**Finding the biaxial strain in the (100) plane that gives HfSi2Ge4SnO16 (Cm) a target volume per atom**

Using r2SCAN in VASP, the biaxial strain in the (100) plane was adjusted from run to run to bring the volume per atom of HfSi2Ge4SnO16 (Cm) to 9.406 Å³, within 0.020 Å³. The available settings are limited to -3, -2, -1 and 0 %.

Run 1 is at 0 % and gives 9.653 Å³.

It is known that stretching a crystal usually gives it more volume. As the value at this point was too high, -2 % was chosen next and returned 9.412 Å³.

This meets the target within the tolerance, and the search finished after two runs.